Using rMS-RPBEl in VASP 6.6.1, we search for the biaxial strain in the (010) plane that gives MgGeO3 (Cmcm) a mean nearest-neighbour distance of 1.951 Å, within a tolerance of 0.002 Å. In this set of calculations, runs are possible at -2, -1, 0, +1 and +2 % and nowhere in between.

A first run at 0 % comes out at 1.948 Å.

So far the result is too low. We know that stretching a crystal usually moves its atoms apart. That points us to +1 %, and this run gives 1.956 Å.

The target of 1.951 Å lies between the results for 0 % and +1 %, but neither is within the tolerance. The closest is 0 %, with 1.948 Å. A straight line between the two results would reach the target at about +0.4 %.